DD-r2SCANH calculations in VASP 6.6.1, one candidate at a time, are used to find which of 10 crystals that contain selenium reaches a band gap of 4.0 eV within 0.1 eV. Geometries come from an earlier relaxation with r2SCAN. For guidance, the mean atomic mass of each candidate is listed:

```
candidate,structure,mean atomic mass (u)
Zn2BeSeS2,I-4m2,47.1
MgCdSe2,R3m,73.7
ZnBeSe2,I-42d,58.1
AlAgSiTe2Se2,C2,82.3
W3SeO12,R-3,51.4
CdSe,zinc blende,95.7
In2Se3,I4_1md,93.3
Zn2CdSeS2,I-4m2,64.4
ZnSe,zinc blende,72.2
MgZn2SeS2,I-4m2,49.7
```

The choice is guided by earlier results for crystals that contain selenium: those with a higher mean atomic mass mostly have a smaller band gap. The first candidate, Zn2CdSeS2, gives 2.7 eV. Too low. A lower mean atomic mass is needed, so Zn2BeSeS2 (mean atomic mass 47.1 u) is calculated, giving 4.0 eV. This is the crystal sought, found after two runs.